We are looking among 10 crystals of space group P4/mbm for one with a formation energy of -2.5076 eV/atom, give or take 0.1000 eV/atom. Each candidate is calculated separately with PBE in Quantum ESPRESSO. Here is the mean atomic mass of every candidate, which we know beforehand.

```
candidate	mean atomic mass (u)
Cs3NiF5	61.4
Nb3B2	60.1
KSrCl3	46.6
Sr2ZrSnO6	48.1
Sr2ZrRuO6	46.4
La2InNi2	102.0
Nb3Ga2	83.6
La2Cu2Ag	102.6
RbScF4	34.4
Sr2TiSnO6	43.8
```

In earlier results for crystals of space group P4/mbm, the formation energy was mostly higher where the mean atomic mass was higher. This tells us which candidate to try next.

The first candidate is La2Cu2Ag, and its formation energy comes out as -0.2196 eV/atom.

That is too high, so the next pick has a lower mean atomic mass: Nb3B2, at 60.1 u. It gives -0.6620 eV/atom.

Above the target, so a lower mean atomic mass is next: RbScF4 with 34.4 u. Result: -3.5983 eV/atom.

A linear estimate through the last two points suggests a mean atomic mass near 43.9 u. Sr2TiSnO6, with 43.8 u, is the nearest candidate left, and it gives -2.6657 eV/atom.

Drawing a line through the last two points, the target sits near a mean atomic mass of 45.4 u. Sr2ZrRuO6 comes closest with 46.4 u and gives -2.5364 eV/atom.

That matches the target -2.5076 eV/atom within the tolerance, so this is the crystal we wanted.